Search over biaxial strain in the (001) plane for a target volume per atom of Na2FeO4 (Cmcm)

Using UPET with PET-OMat-S, we change the biaxial strain in the (001) plane for Na2FeO4 (Cmcm) until its volume per atom lies within 0.03 Å³ of 13.85 Å³. The available settings are -2.4, -1.6, -0.8 and 0 %, and no others.

The first run, at 0 %, gives 14.18 Å³. The current result is too high. Because stretching a crystal usually gives it more volume, the step goes to -0.8 %. It gives 14.02 Å³. A straight line through the last two runs reaches the target near -1.65 %. The nearest available setting is -1.6 %, which gives 13.86 Å³. At -1.6 % the result, 13.86 Å³, is close enough to 13.85 Å³. The search took three runs.